Using PBEsol in VASP, we calculate the volume per atom of 10 crystals that contain hafnium one at a time until one reaches 13.11 Å³, within 0.20 Å³.

Each candidate's mean atomic mass, known beforehand, appears in the table below.

\begin{tabular}{lr}
\hline
candidate & mean atomic mass (u) \\
\hline
Hf2TaN3 (Cm) & 97 \\
LiHf2 (I4/mmm) & 121 \\
HfAlCo2 (P4/mmm) & 81 \\
HfSiGeSnO8 (Cmmm) & 44 \\
Li8HfO6 (R-3) & 22 \\
Hf5SiN8 (F-43m) & 74 \\
ZrHf5Si2O16 (I-4m2) & 54 \\
HfVSi2Ge2 (F222) & 72 \\
HfWGe2O8 (Cmm2) & 53 \\
SrCaZrHfO6 (F-43m) & 49 \\
\hline
\end{tabular}

For crystals that contain hafnium, earlier results indicate that the volume per atom is mostly larger where the mean atomic mass is higher. This relation helps in choosing which candidate to try. We begin with LiHf2, for which the calculation gives 20.34 Å³. Being above the target, this result leads us to ZrHf5Si2O16, which has a lower mean atomic mass of 54 u. The calculation returns 10.27 Å³. That falls short of the target, which points to a higher mean atomic mass. The next candidate is HfAlCo2 (81 u), and it yields 13.20 Å³. That crystal meets the target within the tolerance, so the search concludes here, having taken three runs.